Which of 11 films with (001) faces comes to a surface energy of 2.30 J/m², within 0.09 J/m², was determined through successive PET-OMat-S calculations in UPET, one candidate per run. For each candidate, the mean nearest-neighbour distance had already been calculated. These values are as follows.

\begin{tabular}{lrrr}
\hline
candidate & crystal structure & film & mean nearest-neighbour distance (Å) \\
\hline
TiSi2(001) & Cmcm & 12.5 Å & 2.4836 \\
TiSi(001) & Pnma & 9.9 Å & 2.4725 \\
K(001) & bcc & 13.0 Å & 4.5375 \\
AlPt(001) & P2\_13 & 9.7 Å & 2.5611 \\
Ca2InN(001) & Cmcm & 10.0 Å & 2.5281 \\
Ag2Te(001) & P2\_1/c & 3.9 Å & 2.7471 \\
ZnWO4(001) & P2/c & 4.9 Å & 1.8329 \\
TeO2(001) & P2\_12\_12\_1 & 13.2 Å & 1.8892 \\
FeMoSi2(001) & P2\_1 & 4.7 Å & 2.3927 \\
SrS(001) & rock salt & 14.9 Å & 3.0011 \\
Ti4NbN5(001) & Immm & 22.8 Å & 2.0905 \\
\hline
\end{tabular}

For films with (001) faces, earlier calculations indicate that the surface energy is mostly lower where the mean nearest-neighbour distance is larger. The search made use of this.

A calculation for Ti4NbN5(001), the first candidate, yields 2.49 J/m². This is too high, so a crystal with a larger mean nearest-neighbour distance is taken next: FeMoSi2(001), with a mean nearest-neighbour distance of 2.3927 Å. It gives 2.35 J/m². Its result meets the target of 2.30 J/m² within the tolerance, which identifies it as the crystal sought.